### ZrHfSiGe (Pm): finding the biaxial strain in the (001) plane that gives a chosen density

For ZrHfSiGe (Pm) I wanted the biaxial strain in the (001) plane at which the density reaches 8.50 g/cm³, within 0.02 g/cm³. I searched for it with PET-MAD-S 1.6 calculations in UPET. Runs can be done at -2, -1, 0, +1 and +2 % and at no other setting.

The search began at +2 %, with a result of 8.41 g/cm³. The value so far is too low. Since stretching a crystal usually lowers its density, I moved to 0 %, which gave 8.60 g/cm³.

A linear estimate from the last two runs points to about +1.1 %. I used +1 %, the closest available setting, and it gave 8.50 g/cm³. Since this lies within the tolerance, no further runs were needed. The search took three runs in total.